# Biaxial strain in the (001) plane needed for a chosen strain normal to the plane in W3MoS8 (Imm2)

This search finds the biaxial strain in the (001) plane for which the strain normal to the plane of W3MoS8 (Imm2) equals 0.43 % within 0.04 %. Calculations: PBE+D3(BJ), VASP 6.6.1. We can only run the calculations at -1.6, -0.8, +0.8 and +1.6 %.

Starting at +0.8 % yields −0.21 %. So far the result is too low. We know that a crystal that is stretched in a plane usually gets thinner across it. This points to −0.8 %, which gives 0.21 %. A linear estimate from the last two runs points to about −1.64 %. We run the nearest setting, −1.6 %, and get 0.43 %. The result meets the tolerance. We stop here.